Here the goal is a volume per atom of 27.320 Å³ for LiZr2BiSe6 (Pmm2), to within 0.050 Å³, by adjusting the pressure. I did the calculations with LDA in SIESTA. Runs are only possible at 0, 0.5, 1, 1.5 and 2 GPa, so I'll stick to those.

I started at 0 GPa and got 27.683 Å³. The current value is too high. I went to 1 GPa because pressure lowers the volume per atom, and that run returned 27.164 Å³.

Fitting a straight line to the last two points puts the target near 0.70 GPa, so I ran the closest available setting, 0.5 GPa, and got 27.423 Å³. Neither 0.5 GPa nor 1 GPa is within the tolerance, although 27.320 Å³ lies between their results and there is no setting in between. 0.5 GPa is the closest, giving 27.423 Å³. Linear interpolation gives about 0.70 GPa for the target.

Here are all the runs I just described, in the order I made them:

```
pressure (GPa)  volume per atom (Å³)
0                             27.683
1                             27.164
0.5                           27.423
```